The question is which of 12 crystals that contain indium has a band gap of 0.31 eV, within 0.04 eV. The band gap was calculated for one candidate at a time, with PBEsol in VASP.

The candidates and their known mean atomic masses are as follows.

```
candidate             mean atomic mass (u)
Al2GaIn5Sb2P6 (Fmm2)                  70.4
Ga3InB2P6 (P-4m2)                     44.3
Ga4InSb4P (R3m)                       91.2
Al2In3As2P3 (Imm2)                    64.1
In2Cu3RhO6 (C2/m)                     51.6
AlIn3Sb2P2 (Pmm2)                     84.6
GaIn2N3 (Cmcm)                        56.9
In8As5P3 (Pm)                         86.6
Sc5Al2InN8 (I-4m2)                    31.6
InPb2SbO6 (P4/mmm)                    74.7
ErYInCd (F-43m)                      120.8
RbKInAgCl6 (F-43m)                    56.0
```

Among crystals that contain indium, a higher mean atomic mass has generally gone together with a smaller band gap in earlier results. The selection here is guided accordingly.

1. The calculation for Ga4InSb4P, the first candidate, gives 0.00 eV.
2. That is too low, so the next candidate should have a lower mean atomic mass: AlIn3Sb2P2, at 84.6 u. It gave 0.00 eV.
3. Since the result is below the target, I chose a crystal with a lower mean atomic mass, namely Al2GaIn5Sb2P6 (70.4 u), which gave 0.34 eV.

This is the crystal in question, and the search ends after three runs.